For WMoO6 (P4/n), the strain along [100] under uniaxial stress is sought at which the volume per atom equals 14.13 Å³ to within 0.01 Å³. The volume per atom is calculated with PBE using VASP. Only the settings -2.25, -1.5, -0.75 and 0 % were available for the calculations.

The initial run at 0 % returned 14.21 Å³.

Since the value so far is too high and stretching a crystal usually gives it more volume, the search continued with -0.75 %. This run gave 14.12 Å³.

This meets the target of 14.13 Å³: at -0.75 %, the result is 14.12 Å³. The search took two runs.